### Choosing the pressure for a desired volume per atom in ScAlBi2O6 (P4/mmm)

This section determines the pressure for which ScAlBi2O6 (P4/mmm) attains a volume per atom of 12.15 Å³, to within 0.06 Å³, using PBE calculations in VASP. The calculations are possible at the settings 0, 4, 8 and 16 GPa and at no others.

The search begins at 0 GPa, where the result is 12.25 Å³. So far the value is too high. Since pressure lowers the volume per atom, the next setting should lie on the side that corrects this, and 8 GPa was chosen. It gave 11.72 Å³. Since the results at 0 GPa and 8 GPa bracket the target, a setting between them, 4 GPa, is tried next and gives 11.97 Å³. The target of 12.15 Å³ lies between the results for 0 GPa and 4 GPa, which are neighbouring settings, yet neither result falls within the tolerance. The closest is 0 GPa, with 12.25 Å³. A straight line between the two results reaches the target at about 1.4 GPa.